### Finding the strain along [1-100] under uniaxial stress at which Si3Ge2Sn (P3m1) reaches a chosen volume per atom

The aim here is to find the strain along [1-100] under uniaxial stress at which the volume per atom of Si3Ge2Sn (P3m1) reaches 24.10 Å³, within 0.02 Å³. This is done with calculations using PBE in VASP 6.6.1. Only a fixed set of settings is available for the runs, namely 0, +0.75, +1.5 and +2.25 %.

At 0 %, the first calculation gives 24.01 Å³.
The current result is too low. From physics it is known that stretching a crystal usually gives it more volume. Following this, the next run used +1.5 % and gave 24.22 Å³.
A linear estimate from the last two runs gives about +0.64 %. The next run is therefore made at +0.75 %, the nearest available setting, and gives 24.11 Å³.
Since this lies within the tolerance, no further runs are needed.

Below, the runs are shown together in one table, in the same order as they were carried out.

```json
[
  {"strain (%)": 0, "volume per atom (Å³)": 24.01},
  {"strain (%)": 1.5, "volume per atom (Å³)": 24.22},
  {"strain (%)": 0.75, "volume per atom (Å³)": 24.11}
]
```